Calculations with MACE-MPA-0 in MACE were used to determine the pressure for which KGeAsCl2 (P-6m2) reaches a density of 3.144 g/cm³, within 0.020 g/cm³. Calculations are available only at 0, 1.5, 3 and 4.5 GPa, so the answer is limited to these settings.

The search began at 0 GPa, where the value is 2.813 g/cm³. It is known that pressure raises the density. As the value so far is too low, the search turned to 1.5 GPa, where the result was 2.984 g/cm³. A straight line through the last two runs reaches the target at about 2.9 GPa. The nearest available setting is 3 GPa, which gives 3.139 g/cm³. This is within the tolerance, which ends the search after three runs.